## Si2GeO6 (C222): setting the density by means of the biaxial strain in the (001) plane

A search was made for the biaxial strain in the (001) plane at which the density of Si2GeO6 (C222) equals 2.856 g/cm³ to within 0.005 g/cm³, using PBE as implemented in CP2K. Calculations are available only at -2.4, -1.2, 0, +1.2 and +2.4 %, so the search is confined to these settings.

The search begins at 0 %, where the value is 2.794 g/cm³.

Because stretching a crystal usually lowers its density, a result that is too low points to the side of the range where −1.2 % lies, and the run at that setting gave 2.822 g/cm³.

A straight line through the last two results reaches the target at about −2.7 %. The nearest available setting is −2.4 %, which gives 2.853 g/cm³.

That result falls within the tolerance, which brought the search to an end.